### Locating a crystal with a specified substitution energy among point defects in crystals that contain zirconium

Among 8 point defects in crystals that contain zirconium, we look for one whose substitution energy lies within 0.2 eV of 2.6 eV. The calculations use VASP at the PBEsol level, one candidate at a time. The change in volume per atom of each candidate is known from earlier calculations and is listed below.

\begin{tabular}{lrrr}
\hline
candidate & crystal structure & defect & change in volume (\%) \\
\hline
ZrTi2 & P-6m2 & Mo-doped, cell of 36 atoms & -0.97 \\
ZrTi3O8 & Cm & Cl-doped, cell of 36 atoms & 2.74 \\
ZrTiH4 & C2/m & Bi-doped, cell of 24 atoms & 5.18 \\
Zr3TiN4 & P4/mmm & C-doped, cell of 32 atoms & 0.55 \\
ZrTi2N3 & I4/mmm & Sn-doped, cell of 30 atoms & 2.28 \\
ZrHfS4 & P2\_1/m & In-doped, cell of 24 atoms & 1.14 \\
ZrNb2CN2 & Immm & Hf-doped, cell of 30 atoms & -0.25 \\
Zr3Sn & Pm-3n & Ge-doped, cell of 32 atoms & -0.96 \\
\hline
\end{tabular}

In earlier results for point defects in crystals that contain zirconium, crystals whose change in volume per atom is larger mostly have a substitution energy that is higher as well. This trend steers the search. For the first candidate, Mo-doped ZrTi2, the result is 0.1 eV. The result lies below the target. We therefore move to a larger change in volume per atom and try In-doped ZrHfS4 (1.14 %), which gives 4.7 eV. A straight line through the last two results puts the target at a change in volume per atom of about 0.18 %. Of the remaining candidates, C-doped Zr3TiN4 comes closest (0.55 %), and it gives 1.9 eV. The search ends here without a match. On the basis of the results so far and the rule guiding the search, the wanted crystal should have a change in volume per atom between 0.55 % and 1.14 %, but none of the candidates not yet calculated falls in that range. The closest result was that of C-doped Zr3TiN4, at 1.9 eV.